I searched for the shear strain between [0001] and [11-20] at which the mean nearest-neighbour distance of TiCoNiSi6 (P3m1) is 2.3299 Å, give or take 0.0010 Å, using PET-OMat-S in UPET. For the setting itself, the options are limited to 0, +1.5, +3 and +4.5 %.

Starting at +1.5 %, the calculation gave 2.3387 Å.
The value was above the target, so I added a run at +4.5 % to see the direction. That gave 2.3275 Å.
The results at +1.5 % and +4.5 % bracket the target, so +3 % came next. That gave 2.3336 Å.
Neither of the adjacent settings +3 % and +4.5 % gets within the tolerance, although 2.3299 Å lies between what they give. The best of them is +4.5 %, with 2.3275 Å. By linear interpolation the target would be reached at about +3.9 %, which is not one of the available settings.